This search concerns TaNbCN (P-6) and its density. The target is 10.50 g/cm³, with a tolerance of 0.01 g/cm³. The setting to vary is the strain along [0001] under uniaxial stress, and the runs use PBE in VASP. Calculations are available only at -2, -1, 0, +1 and +2 %.

The first setting tried is 0 %. The calculation gives 10.44 g/cm³. The current value is too low. From physics, stretching a crystal usually lowers its density. The search therefore moves to −1 %. This run gives 10.50 g/cm³. That meets the target of 10.50 g/cm³. No further runs are needed.